Among 14 crystals that contain lithium, we search for one with an effective electron mass of 1.67 mₑ, within 0.10 mₑ, calculating each candidate in turn with PBE in Quantum ESPRESSO. The following table collects the minimum direct gap of each candidate, as known from earlier calculations.

| candidate | minimum direct gap (eV) |
|---|---|
| NaLiS2 (P3m1) | 1.2 |
| Li2Cu2SnS4 (I-42m) | 0.4 |
| Li2CO3 (C2/m) | 4.7 |
| Li4PH (I4_1/a) | 1.7 |
| LiAgH2 (Pmn2_1) | 2.0 |
| CsLiCrO4 (F-43m) | 2.9 |
| Li2NbCo3O8 (R-3m) | 0.9 |
| Li4AgCl5 (R-3m) | 3.3 |
| LiSiBO4 (I-4) | 6.9 |
| CsLiTa2O6 (R3m) | 3.0 |
| Li2TaNbO6 (R-3) | 3.0 |
| Li3InMo2As2O14 (P-1) | 2.9 |
| Li2TaNbO6 (P4/m) | 2.4 |
| LiSbTe2 (R-3m) | 0.8 |

The search draws on a trend in earlier results for crystals that contain lithium. Those with a larger minimum direct gap mostly show a larger effective electron mass.

1. For Li2NbCo3O8, the first candidate, the calculation returns 1.41 mₑ.
2. Too low. We turn to NaLiS2, whose minimum direct gap is larger at 1.2 eV, and obtain 0.48 mₑ.
3. The value for NaLiS2 moves the wrong way. Other factors besides the minimum direct gap are at work, so we keep searching. To raise the value, we try CsLiTa2O6, with a minimum direct gap of 3.0 eV, which is larger. It returns 0.97 mₑ.
4. The result falls short. The next candidate, Li4AgCl5, has a larger minimum direct gap of 3.3 eV and yields 0.72 mₑ.
5. Here the rule of thumb fails: Li4AgCl5 lands further from the target, and the minimum direct gap proves only a rough guide. The search continues. Since the value lies below the target, we choose Li2CO3 for its larger minimum direct gap, 4.7 eV. Its result is 1.71 mₑ.

That matches the target of 1.67 mₑ, and the search ends after five runs.